Our question is which of 8 crystals that contain niobium has a density of 4.30 g/cm³, allowing a tolerance of 0.10 g/cm³. We calculate the density with AM05 in VASP, one candidate after another.

The following table lists the candidates together with their mean atomic mass, which is already known.

```
candidate          mean atomic mass (u)
Nb6AlGa (Pm-3)                       82
TaNb4C2N3 (P-6m2)                    62
Nb2WCN2 (Amm2)                       68
TiNbRu2 (P4/mmm)                     86
NbCo2Mo (Cmmm)                       77
NbAlCu2 (P4/mmm)                     62
NbW2Mo (P2/m)                       139
TiNbSi4 (I4/mmm)                     42
```

We can let earlier results guide the search. Among crystals that contain niobium, those with a higher mean atomic mass have mostly also shown a higher density.

Our first choice is Nb2WCN2. Its density turns out to be 10.69 g/cm³.

Since the result is too high, the next candidate should have a lower mean atomic mass. TaNb4C2N3, at 62 u, gives 9.48 g/cm³.

The result is too high. Following our rule, we turn to TiNbSi4, which has a lower mean atomic mass of 42 u, and obtain 4.35 g/cm³.

So this is the crystal we were looking for, with a result close enough to 4.30 g/cm³. The search took three runs.